Screening crystals of space group Pmmm that contain rhodium for a set Fermi velocity

The task is to find, among 9 crystals of space group Pmmm that contain rhodium, a crystal with a Fermi velocity of 2.5 ×10⁵ m/s give or take 0.1 ×10⁵ m/s. We work through the candidates one by one, using PBEsol in Quantum ESPRESSO.

We already know the mean atomic mass of all candidates, as the following table shows.

```
candidate  mean atomic mass (u)
FeCoPdRh                   81.0
NiPtRhRu                  114.4
AlFePtRh                   95.2
Hf2GaRh                   132.4
AlFeNiRh                   61.1
AlFePdRh                   73.0
Zr2GaRh                    88.8
AlAgPtRh                  108.2
Ti2GaRh                    67.1
```

We can use what earlier results tell us about crystals of space group Pmmm that contain rhodium. In these, the ones with a higher mean atomic mass mostly also have a higher Fermi velocity, and this steers the search. Our first calculation is for AlFePtRh, with a result of 2.8 ×10⁵ m/s. We are too high, which points to a crystal with a lower mean atomic mass. With 73.0 u, AlFePdRh fits, and it gives 2.9 ×10⁵ m/s. Here the rule of thumb did not hold, since AlFePdRh moved the result away from the target. The mean atomic mass is only part of the picture, and the search continues. We are too high, which points to a crystal with a lower mean atomic mass. With 61.1 u, AlFeNiRh fits, and it gives 2.5 ×10⁵ m/s. This is the crystal we were looking for.